## Search among crystals of space group C2 for a given formation energy

This search covers 17 crystals of space group C2, and the aim is a formation energy of -2.90 eV/atom within 0.09 eV/atom. Candidates are calculated one by one with MACE-MPA-0 in MACE. Listed below is the mean nearest-neighbour distance of every candidate, as obtained in earlier calculations.

```
candidate      mean nearest-neighbour distance (Å)
Y2Sc2GaInN6                                  2.190
Ge6Te3Se2S                                   2.686
Ge3Pb2C5                                     2.044
Cu4SiCO6                                     1.612
MgGe2SnO7                                    1.820
CsCrP2Se7                                    2.397
In2Ag2TeSe3                                  2.681
KInP2O7                                      1.713
Ti3Se2O4                                     1.947
In3Cu5O4                                     1.957
Al8Ga2Sb5AsP4                                2.485
Ga3InB2P6                                    2.147
ScB3O6                                       1.447
Sc4Se2SO3                                    2.268
Nb8AsP7                                      2.518
YInGe2O7                                     1.849
ZrHf5O2                                      2.243
```

Among crystals of space group C2, a larger mean nearest-neighbour distance has mostly gone with a higher formation energy in earlier results. The choice of candidates follows this trend.

For Ge3Pb2C5, the first candidate, the formation energy comes out as 0.82 eV/atom. The value lies above the target, so the search turns to a smaller mean nearest-neighbour distance and takes ScB3O6, at 1.447 Å. This gives -2.85 eV/atom. Its value matches the target of -2.90 eV/atom within the tolerance, so the search ends here.